Tuning Li2TaNbO6 (R-3) to a chosen minimum direct gap by varying the biaxial strain in the (0001) plane

For Li2TaNbO6 (R-3), we look for the biaxial strain in the (0001) plane at which the minimum direct gap comes to 2.904 eV within 0.009 eV. All runs use PBEsol and are done in VASP 6.6.1. Runs can be done at -1, 0, +1 and +2 %, but not at any setting in between or beyond.

A first calculation at 0 % yields 2.972 eV. We are above the target, and with only one run we cannot say which way to go. Trying +2 % gives 2.880 eV.

With the target somewhere between the results at 0 % and +2 %, the next choice is +1 %. That gives 2.925 eV. The target of 2.904 eV sits between the results of two neighbouring settings, +1 % and +2 %, but neither result is close enough. +1 % is the nearer of the two, with 2.925 eV. Joining the two results with a straight line gives an estimate of about +1.5 %.